This section follows a search for the biaxial strain in the (0001) plane at which the band gap of SiC4 (R3m) equals 0.543 eV within 0.040 eV, using LDA in CP2K 2026.2. The atomic positions and cell shapes had already been relaxed with PBE before the present calculations. It is worth keeping in mind that the runs are limited to a fixed set of settings, namely -2, -1, 0, +1 and +2 %.

At 0 %, the starting point, the result is 0.781 eV. That is too high, and a single run does not show which way to move, so a second run follows at +2 %. It gives 1.147 eV. From a straight line through the two latest points, the target should lie near -1.3 %. The closest setting available, -1 %, yields 0.552 eV. This is within the tolerance of the target, so the search ends here.